# Search over biaxial strain in the (001) plane for a prescribed strain normal to the plane of AlP (zinc blende)

At which biaxial strain in the (001) plane does AlP (zinc blende) attain a strain normal to the plane of -1.0 %, within a tolerance of 0.1 %? Calculations with PBEsol in Quantum ESPRESSO 7.5 are used to answer this. Calculations are available only at the following settings: -1, -0.5, +0.5 and +1 %.

At -1 %, the starting point, the calculation returns 1.0 %. At this stage the result is too high. It is known that a crystal that is stretched in a plane usually gets thinner across it. The search therefore moves to -0.5 %, where the calculated value is 0.5 %.

The straight line through the two latest results crosses the target at about +1.00 %. Accordingly, the next run is made at +1 %, the closest available setting. It gives -1.0 %. The deviation from -1.0 % is within the tolerance. The search is therefore complete after three runs.

A complete record of the runs described above, in the order of execution, is given below.

| strain (%) | normal strain (%) |
|---|---|
| -1 | 1.0 |
| -0.5 | 0.5 |
| 1 | -1.0 |